**Looking for the biaxial strain in the (001) plane that gives Li2In3Sn2Pb (Pmmm) the wanted mean nearest-neighbour distance**

Task: tune the biaxial strain in the (001) plane until Li2In3Sn2Pb (Pmmm) has a mean nearest-neighbour distance of 3.246 Å, within 0.002 Å. All runs are PW91 in SIESTA. The available settings are limited to -0.75, 0, +0.75 and +1.5 %, and the answer must be sought among these.

Run 1 at −0.75 % gives 3.256 Å. Since the first run already used an extreme setting and its value was too high, the search can only move one way. +0.75 % is next and gives 3.243 Å. The target lies between the results at −0.75 % and +0.75 %, so next we tried 0 %, in between. It gives 3.251 Å. Neither 0 % nor +0.75 % gets within the tolerance of the target, although 3.246 Å lies between their results and the two settings are neighbours. The nearer one is +0.75 %, with 3.243 Å. A straight line through both results crosses 3.246 Å at about +0.47 %.